Among 14 crystals of space group C222_1, a crystal with a mean nearest-neighbour distance of 1.79 Å, within 0.03 Å, is sought. Candidates are calculated one after another with PET-OMAD-S, using UPET 0.3.1.

Values of mean atomic mass, already available for each candidate, are as follows.

| candidate | mean atomic mass (u) |
|---|---|
| AlGa2AsPN | 48 |
| GeO2 | 35 |
| TiTaSiC3 | 49 |
| SnPbF4 | 67 |
| CO2 | 15 |
| TiO2 | 27 |
| Mg2CdHg2Te5 | 120 |
| Si4GeSn | 51 |
| Al2GaP3 | 36 |
| Ga2CuPSeS | 57 |
| MgZnCdS3 | 50 |
| NaLiGa2Se4 | 61 |
| Si4GeC | 33 |
| Si3GeC2 | 30 |

The choice of the next candidate is guided by earlier results for crystals of space group C222_1, in which a higher mean atomic mass is mostly accompanied by a larger mean nearest-neighbour distance.

The first crystal taken up is AlGa2AsPN, and its mean nearest-neighbour distance is found to be 2.11 Å. Because the result lies above the target, the choice falls on a crystal with a lower mean atomic mass, namely TiO2 (27 u). The calculated value is 1.80 Å. With this result inside the tolerance, the search identifies this crystal as the one sought.